**Which of the crystals of three elements meets a target formation energy**

Among 12 crystals of three elements, one with a formation energy of -3.15 eV/atom, within 0.10 eV/atom, is sought. Each candidate gets a separate PBE calculation in CP2K 2026.2. Earlier calculations provide these volumes per atom for the candidates:

```
candidate	structure	volume per atom (Å³)
YMgIr	Imma	20.251
Y3Si6N11	P4bm	12.146
Na3Li2F5	I4/mmm	11.545
SiCO4	P-3m1	14.071
Hf3SiO8	Cmmm	11.290
TaNb2P3	Cm	15.970
Hf5GeN8	I-4	12.994
HfSiGe2	P3m1	25.437
TiPbN2	R-3m	13.445
Si2Ge3Pb5	Cm	32.564
Zr2TiO6	I4/mmm	10.603
Sc3GaC	Pm-3m	17.960
```

In earlier results for crystals of three elements, those with a larger volume per atom mostly have a higher formation energy. The choice of candidate follows this trend.

Candidate one is Y3Si6N11, at -1.36 eV/atom. Too high, so the search moves to a smaller volume per atom and takes Zr2TiO6 (10.603 Å³), which yields -3.13 eV/atom. This crystal is the one sought, and the search ends.